This search covered 11 films with (001) faces that contain iodine and sought an electron affinity of 4.450 eV, within 0.100 eV. Each candidate was calculated individually with PBEsol using GPAW. Values of the mean nearest-neighbour distance from earlier calculations were available for all candidates and are given below.

```
candidate      crystal structure                     film  mean nearest-neighbour distance (Å)
In3Au2I5(001)                  –  12 Å, Au at the surface                                2.901
Li3Ag2I5(001)                  –  15 Å, Ag at the surface                                2.930
BaI2(001)                   Pnma                   10.6 Å                                3.424
Rb2KI3(001)                    –  10 Å, Rb at the surface                                3.496
KNa2I3(001)                    –  10 Å, Na at the surface                                3.280
CsI3(001)                   Pnma                   10.1 Å                                3.121
Ba2ICl3(001)                   –    9 Å, I at the surface                                3.069
Cs2KI3(001)                    –  10 Å, Cs at the surface                                3.502
CsI(001)               rock salt                    3.8 Å                                3.822
KI(001)                rock salt                    7.0 Å                                3.465
InI(001)                    Cmcm                    7.0 Å                                3.206
```

Among films with (001) faces that contain iodine, a larger mean nearest-neighbour distance had mostly gone with a smaller electron affinity in earlier results, and this was used to select the next candidate. The calculation for Ba2ICl3(001), the first candidate, yielded 2.220 eV. This result was too low, so a crystal with a smaller mean nearest-neighbour distance was taken next: In3Au2I5(001), with 2.901 Å, gave 4.412 eV. This crystal was accordingly the one sought, and no further candidates were examined after two runs.